Question: which of 13 crystals that contain oxygen reaches a density of 4.531 g/cm³, to within 0.100 g/cm³? Candidates are run one after another with MACE-MPA-0 in MACE 0.3.16.

The mean atomic mass is already known for every candidate and is listed below.

```
candidate   structure  mean atomic mass (u)
HfGeO4          I-4m2                    53
BaSrHfSnO6      F-43m                    62
LuB3O6             C2                    30
Ba2YCu3O6      P4/mmm                    54
BaCaYTaO6       F-43m                    54
YAl3O6             Cm                    27
MgZrO3           Pnma                    33
NaLaZr2O6       Fm-3m                    44
ScBiO3          P-3m1                    60
Ti3O5            Cmcm                    28
PbSbBrO2         I4mm                    88
Na5In3O4         Pmm2                    44
Si3GeO8          Immm                    24
```

The choice is guided by earlier results for crystals that contain oxygen, where the density is mostly higher when the mean atomic mass is higher.

First up is Ba2YCu3O6. Its density comes out at 5.836 g/cm³.

Since that is too high, we pick MgZrO3, whose mean atomic mass is lower at 33 u. Its result is 4.578 g/cm³.

That fits, so the search stops with this crystal.